The aim is a density of 8.50 g/cm³ (tolerance 0.02 g/cm³) for Ni2SbAs (P-6m2), to be reached by adjusting the pressure. All runs are carried out with VASP at the SCAN level. Calculations are available only at the settings 0, 2, 4 and 8 GPa.

The search is begun at 2 GPa, where 8.63 g/cm³ is found. The current value being too high, the next setting is taken on the side indicated by the fact that pressure raises the density. At 0 GPa, 8.51 g/cm³ is found. With this result inside the tolerance, the search is complete after two runs.